Using Quantum ESPRESSO 7.5 with PBE, candidates from 9 crystals that contain gallium are calculated one by one until one has a band gap of 1.685 eV within 0.070 eV. From earlier calculations, each candidate has a known formation energy:

\begin{tabular}{lr}
\hline
candidate & formation energy (eV/atom) \\
\hline
Ga2O3 (P-3m1) & -1.660 \\
Al2GaP3 (Imm2) & -0.565 \\
AlGa3Sb2P2 (Fmm2) & -0.248 \\
AlGa2In3AsP5 (P1) & -0.336 \\
GaSb7As4P4 (Pmm2) & 0.049 \\
AlGa2SbAs2N2 (P3m1) & -0.047 \\
LaScGa2O6 (P4/mmm) & -2.283 \\
Al2Ga3In3Sb8 (P3m1) & -0.122 \\
GaTlBi2 (P4/mmm) & 0.066 \\
\hline
\end{tabular}

Earlier results for crystals that contain gallium show that those with a higher formation energy mostly have a smaller band gap. This guides the choice.

Starting with LaScGa2O6 gives 1.846 eV. With the value too high, Al2GaP3 is tried next for its higher formation energy of -0.565 eV/atom. Result: 1.653 eV. This crystal is the one sought, matching 1.685 eV. The search ends after two runs.